We are given 10 crystals of space group R3m. We look for one whose band gap equals 1.427 eV to within 0.100 eV. Each candidate is calculated separately with HSE06 in VASP 6.6.1. The crystal structures were relaxed beforehand with PBEsol.

For all candidates, the mean atomic mass is known in advance. The values are as follows.

| candidate | mean atomic mass (u) |
|---|---|
| Zn2SeS | 60.45 |
| Cd2SeS | 83.96 |
| ScBiO3 | 60.39 |
| GaIn3P4 | 67.26 |
| MgGeSeS | 51.99 |
| LiScTeSe | 64.62 |
| ZnSiN2 | 30.37 |
| AgAuI2 | 139.66 |
| Hg2SeS | 128.05 |
| GaInSeS | 73.89 |

Earlier results give us a guide for crystals of space group R3m. In them, the mean atomic mass and the band gap mostly move in opposite directions. So a higher mean atomic mass points to a smaller band gap. The search begins with GaInSeS, which gives 0.000 eV. Too low. Next comes ZnSiN2, with a lower mean atomic mass of 30.37 u. It yields 1.982 eV. A linear estimate from the last two results suggests a mean atomic mass of about 42.56 u. Among those left, MgGeSeS is nearest, at 51.99 u. Its result is 1.358 eV. This is within the tolerance. So this crystal is the one we were looking for.